This entry searches for the strain along [0001] under uniaxial stress at which the volume per atom of Ta2Nb3V2C7 (R3m) is 10.287 Å³, allowing 0.007 Å³. PBEsol calculations in VASP supply the values. For reference, the settings that can be run are -3, -2, -1 and 0 %. Values in between cannot be computed directly.

Starting at 0 %, the calculation gives 10.377 Å³. The value so far is too high. Since stretching a crystal usually gives it more volume, the next run moves to -2 %, which gives 10.287 Å³. That is close enough to the target of 10.287 Å³, and the search stops after two runs.